# A target Young's modulus among crystals of space group Cm

Which of these 15 crystals of space group Cm has a Young's modulus of 82.01 GPa, within 4.00 GPa? We calculate the Young's modulus one candidate at a time with SevenNet-l3i5 in SevenNet. Earlier calculations give the mean nearest-neighbour distance of each candidate. The table below lists them.

| candidate | mean nearest-neighbour distance (Å) |
|---|---|
| Na4SiGeS5O | 2.2434 |
| AlGa2In2P5 | 2.4168 |
| AlGaIn4As6 | 2.5524 |
| Al5CuIr | 2.5845 |
| La2SiGeO7 | 1.8247 |
| GaIn5Sb2As3P | 2.6265 |
| Ta2Nb4S15 | 2.3997 |
| Sc2SiGeO7 | 1.7630 |
| Al3Ga3As2P4 | 2.3911 |
| CrMoN2 | 2.0608 |
| ScInO3 | 2.0822 |
| Ni3AgSn2Sb | 2.5663 |
| Y2SiGeO7 | 1.7962 |
| Al5NiCu | 2.5346 |
| In8SbN7 | 2.2335 |

We can use what is known for crystals of space group Cm. In earlier results, those with a larger mean nearest-neighbour distance mostly had a lower Young's modulus, so that is how we pick.

Starting with CrMoN2, we get 354.70 GPa. Above the target, so a larger mean nearest-neighbour distance is next: GaIn5Sb2As3P with 2.6265 Å. Result: 53.11 GPa. From the last two results, a straight line gives a mean nearest-neighbour distance of about 2.5723 Å. Closest among the rest is Ni3AgSn2Sb at 2.5663 Å, which gives 81.23 GPa. So this crystal is the one we were looking for.